Aim of this series: the pressure giving Sr2NbRuO6 (P4/mmm) a lattice parameter c of 3.953 Å within 0.001 Å, found from runs with PBEsol in the unnamed code. Only the settings 0, 1.5, 3 and 4.5 GPa were available for runs.

The first run, at 0 GPa, gave 3.973 Å.

Result too high. Because pressure usually shortens the lattice parameters, the search moved to 3 GPa, which returned 3.953 Å. The result lay within the tolerance, so the search stopped there.